# HfRu (CsCl type): setting the product of resistivity and mean free path by share of Hf replaced by Al

We look for the share of Hf replaced by Al that brings the product of resistivity and mean free path of HfRu (CsCl type) to 19.41 ×10⁻¹⁶ Ω m² (tolerance 0.70 ×10⁻¹⁶ Ω m²), calculating with PBEsol in VASP 6.6.1. Runs are restricted to 0, 33.3, 66.7 and 100 %, and no other settings can be requested.

The search begins at 100 %, with a result of 5.58 ×10⁻¹⁶ Ω m². 33.3 % is tried next and gives 15.94 ×10⁻¹⁶ Ω m². It was the only direction left, because the first run used an extreme setting and its value was too low.

A linear estimate from the last two points puts the target near 11 %. We run at 0 %, the closest setting, and get 19.75 ×10⁻¹⁶ Ω m². This matches the target of 19.41 ×10⁻¹⁶ Ω m² within tolerance. The search stops after three runs.